A search was made among 8 crystals of space group R-3 for a Sommerfeld coefficient of 2.3 mJ/(K²·mol of atoms), within 0.1 mJ/(K²·mol of atoms), with each candidate calculated in turn using PBEsol+DMFT in w2dynamics. The calculations used structures that had previously been relaxed with PBEsol. The calculations assume a paramagnet at 600 K. The table below gives the maximum instantaneous d-shell moment of every candidate, as known from previous calculations.

| candidate | max. instantaneous moment of a d shell (μB) |
|---|---|
| Ti3FeS6 | 1.6 |
| PdSnH6 | 0.8 |
| PdSnBr6 | 1.0 |
| PdPt3Se8 | 0.9 |
| Ba2SrRuO6 | 2.1 |
| Ti3NiS6 | 1.5 |
| Ti3CoS6 | 1.5 |
| ZnMoO3 | 1.7 |

Earlier results for crystals of space group R-3 showed that those with a larger maximum instantaneous d-shell moment mostly had a larger Sommerfeld coefficient, and this guided the choice of candidates.

For PdSnH6, the first candidate, the calculated Sommerfeld coefficient was 0.3 mJ/(K²·mol of atoms). The value lay below the target, so the search moved to a larger maximum instantaneous d-shell moment. For Ti3NiS6, with 1.5 μB, the calculation gave 1.0 mJ/(K²·mol of atoms). As the value fell short of the target, the next candidate was ZnMoO3, whose maximum instantaneous d-shell moment was larger at 1.7 μB. The result was 2.3 mJ/(K²·mol of atoms). This crystal satisfied the requirement of 2.3 mJ/(K²·mol of atoms), and the search closed after three runs.